Among 15 crystals of space group C2/m, I searched for the one whose formation energy is -1.85 eV/atom, with a tolerance of 0.06 eV/atom. I calculated the formation energy for each candidate in turn using optB88-vdW in CP2K.

The table below lists the mean nearest-neighbour distance of each candidate, taken from earlier calculations.

| candidate | mean nearest-neighbour distance (Å) |
|---|---|
| Hf3Ti2WN6 | 2.1823 |
| Zr2SiGe | 2.7379 |
| CaAs3 | 2.6303 |
| ZrSn2Se6 | 2.7466 |
| Ti3CN2 | 2.1197 |
| Hf3Ti2MoN6 | 2.1653 |
| NbSnSe4 | 2.6635 |
| Hf2TiSe6 | 2.6268 |
| Pt3SnSe8 | 2.5788 |
| Ti2SiGe | 2.6168 |
| Hf2SiGe | 2.7090 |
| Hf2SnS6 | 2.5416 |
| Nb2PdS6 | 2.4326 |
| TiAl6Mo | 2.6945 |
| ZrSn3S8 | 2.6032 |

Earlier results for crystals of space group C2/m show that those with a larger mean nearest-neighbour distance mostly have a higher formation energy. I used this to guide my choice.

For NbSnSe4, the first candidate, I got a formation energy of -0.53 eV/atom. Because the result was too high, I looked for a smaller mean nearest-neighbour distance and chose Hf3Ti2MoN6 at 2.1653 Å. I got -1.82 eV/atom. This crystal is the one I was looking for, so the search ended there.